**Determination of the biaxial strain in the (0001) plane at which Al2InN3 (P-3m1) reaches a specified strain normal to the plane**

The aim is to determine the biaxial strain in the (0001) plane for which Al2InN3 (P-3m1) attains a strain normal to the plane of 0.6 %, within a tolerance of 0.1 %. The calculations are carried out in GPAW with PBE. Calculations are available only at the following settings: -2, -1, +1 and +2 %.

The first run, at -1 %, gives 0.3 %.

So far the result is too low. It is known that a crystal that is stretched in a plane usually gets thinner across it. The search therefore moves to -2 %, which yields 0.6 %. The deviation from the target is within the tolerance, and the search stops here.